Calculations with PBEsol in VASP were used to find the strain along [110] under uniaxial stress that brings the density of BaSn3Pb2O9 (P4/mmm) to 8.416 g/cm³ within 0.010 g/cm³. The computed settings are restricted to 0, +1.5, +3 and +4.5 %.

The initial calculation at +1.5 % yields 8.438 g/cm³.

The value obtained so far is too high, and stretching a crystal usually lowers its density. The search therefore moved to +3 %, where the result is 8.376 g/cm³.

The search ends without a setting within the tolerance. The target of 8.416 g/cm³ falls between the results at +1.5 % and +3 %, which are neighbours. Of these, +1.5 % comes closest with 8.438 g/cm³. A linear estimate puts the target at about +2.0 %.